The aim is the pressure giving AgSiB (P6_3/mmc) a lattice parameter c of 7.81 Å, within 0.02 Å, found by PBEsol calculations in VASP. The computed data cover only the settings 0, 2.5, 5, 7.5 and 10 GPa.

At 0 GPa the result is 8.10 Å.

The result is too high, and because pressure usually shortens the lattice parameters, the correction points toward 2.5 GPa. The run there gives 7.99 Å.

A linear estimate places the target at about 6.6 GPa. The run at the nearest setting, 7.5 GPa, yields 7.81 Å.

This meets the target within the tolerance and concludes the search.

The runs described above are listed below in the order performed.

| pressure (GPa) | c (Å) |
|---|---|
| 0 | 8.10 |
| 2.5 | 7.99 |
| 7.5 | 7.81 |